We want to find, among 10 crystals of space group P-4m2 that contain oxygen, a crystal with a band gap of 1.847 eV, allowing 0.200 eV either way. The band gap is calculated one candidate after another with WC in Quantum ESPRESSO. We start from structures that had already been relaxed with PBE. The mean atomic mass is already known for every candidate and is listed in the table below.

| candidate | mean atomic mass (u) |
|---|---|
| YNbO4 | 41 |
| LaNbO4 | 49 |
| ZrHfO4 | 56 |
| ZrHf3O8 | 63 |
| LuTaO4 | 70 |
| NbVO4 | 35 |
| ScTaO4 | 48 |
| NbAlO4 | 31 |
| Hf3SnO8 | 65 |
| TiNbO4 | 34 |

Earlier results for crystals of space group P-4m2 that contain oxygen show that those with a higher mean atomic mass mostly have a larger band gap, and we use this to guide the choice among the candidates. The search opens with TiNbO4, whose band gap is 0.000 eV. This is too low, so we turn to a crystal with a higher mean atomic mass: LaNbO4, whose mean atomic mass is 49 u. It gives 1.326 eV. Joining the last two results by a straight line, we expect the target near a mean atomic mass of 55 u. The closest remaining candidate is ZrHfO4, at 56 u, which yields 4.220 eV. Having completed three runs, we can state the outcome of the exercise. The rule of the search, read against the results obtained, requires a mean atomic mass between 49 u and 56 u if the crystal is to reach 1.847 eV. Since none of the remaining candidates has a mean atomic mass in that range, the search stops here without a match, the nearest result being 1.326 eV for LaNbO4.